PBEsol calculations in VASP locate the biaxial strain in the (100) plane that gives MgSiAs2 (I-42d) a volume per atom of 22.2 Å³, within 0.1 Å³. The available runs cover -4.5, -3, -1.5 and 0 % and no settings in between.

A first calculation at -3 % returns 22.6 Å³. The current result is too high, and stretching a crystal usually gives it more volume. The search therefore tries -4.5 % next and obtains 22.2 Å³. This lies within the tolerance around the target of 22.2 Å³, so the search stops after two runs.